## Crystals of three elements: screening by minimum direct gap

The aim is to find, among 13 crystals of three elements, one with a minimum direct gap of 0.72 eV (tolerance 0.10 eV). Candidates are calculated one by one using LDA in SIESTA. Geometry relaxation was done separately with r2SCAN, and the resulting structures were used as they stood.

For reference, the mean atomic mass of every candidate is given below.

| candidate | structure | mean atomic mass (u) |
|---|---|---|
| SrHfO3 | R-3 | 62.82 |
| Ba2Bi2O5 | P2_1/c | 85.85 |
| Zn7HgTe8 | Pm | 104.94 |
| Ga5P4N | Imm2 | 48.65 |
| TaCu3Se4 | I-42m | 85.93 |
| Zr3SiO8 | Pmmm | 35.81 |
| MnCO3 | R-3c | 22.99 |
| TlBiSe2 | I4/mcm | 142.83 |
| NaSbO3 | Pnma | 38.55 |
| Al2Ga3As5 | R3m | 63.77 |
| Ag3PS4 | Pmn2_1 | 60.35 |
| SnSiO4 | C222_1 | 35.13 |
| Si3Ge3N8 | Imm2 | 29.59 |

Among crystals of three elements, a higher mean atomic mass has mostly gone with a smaller minimum direct gap in earlier results. The search used this as a guide. A first calculation for Ag3PS4 returns 1.13 eV. The value is above the target, so Al2Ga3As5 is chosen for its higher mean atomic mass of 63.77 u. Its result is 0.74 eV. The result lies within the tolerance, which makes this the crystal being looked for.